For AgPtRu2 (P3m1), I need the pressure that brings the volume per atom to 14.30 Å³, within 0.04 Å³. The runs use PET-MAD-S 1.6 in UPET. I have no settings other than 0, 4, 8 and 12 GPa to work with.

At 0 GPa the result is 14.85 Å³.

The value so far is too high. Since pressure lowers the volume per atom, I moved to 8 GPa, which gave 14.31 Å³. This result is within the tolerance, so no further runs are needed.